The question here is which biaxial strain in the (001) plane sets the minimum direct gap of AlGa6InN8 (P-42m) to 1.442 eV, within 0.030 eV, and we answer it with revPBE calculations in SIESTA. The calculations start from crystal structures relaxed with PBE. Only the settings -2.4, -1.2, 0, +1.2 and +2.4 % are open to calculation.

The search begins at 0 %, where the result is 1.549 eV. The value is too high. With only one run we cannot tell the direction, so we try -1.2 % as well and obtain 1.580 eV. The last step goes the wrong way, so we turn to +1.2 %, on the other side, and obtain 1.493 eV. A linear estimate from the last two runs places the target near +2.6 %. We run at +2.4 %, the closest setting available, and obtain 1.363 eV. No available setting meets the target. The neighbours +1.2 % and +2.4 % bracket 1.442 eV, yet both miss it by more than the tolerance. +1.2 % comes closest, at 1.493 eV, and linear interpolation places the target near +1.7 %.